Calculations with PBEsol in the unnamed code determine which share of Ba replaced by Sr brings the mean nearest-neighbour distance of BaFeO3 (cubic perovskite) to 2.0492 Å, within 0.0030 Å. For this search, runs are limited to 0, 33.3, 66.7 and 100 %.

Starting point: 0 %, with a result of 2.1039 Å. Because the starting setting lies at the edge of the range and its result is too high, the remaining settings all lie on one side. Of these, 66.7 % is run next and yields 2.0620 Å. The last two runs define a straight line that meets the target at about 87 %. At 100 %, the nearest setting available, the result is 2.0488 Å. That lies within the tolerance, so no further run is needed. Total: three runs.